Goal of this workflow: a density of 5.00 g/cm³ (within 0.02 g/cm³) for AlCuO2 (P6_3/mmc), reached by adjusting the biaxial strain in the (0001) plane. Each run is a PBE calculation in VASP. Only the following settings are available for runs: -3.6, -2.4, -1.2 and 0 %.

We start at 0 % and get 4.96 g/cm³.

Running -1.2 % next gives 5.06 g/cm³. This setting was chosen because the value was too low and stretching a crystal usually lowers its density.

The search ends without a match. The target 5.00 g/cm³ lies between the results for -1.2 % and 0 %, which are neighbouring settings, but neither result is within the tolerance. The closest is 0 %, with 4.96 g/cm³. A straight line between the two results reaches the target at about -0.5 %.